We look for the biaxial strain in the (001) plane at which CsW2O6 (Fd-3m) has a mean nearest-neighbour distance of 2.038 Å, within 0.002 Å, using PBEsol in VASP. Keep in mind that runs can be done only at -4.5, -3, -1.5 and 0 %.

At -3 %, the first result is 2.050 Å. Our value is too high. It is known that stretching a crystal usually moves its atoms apart. Following that, we try -4.5 % and obtain 2.038 Å. That is within the tolerance, which ends the search after two runs.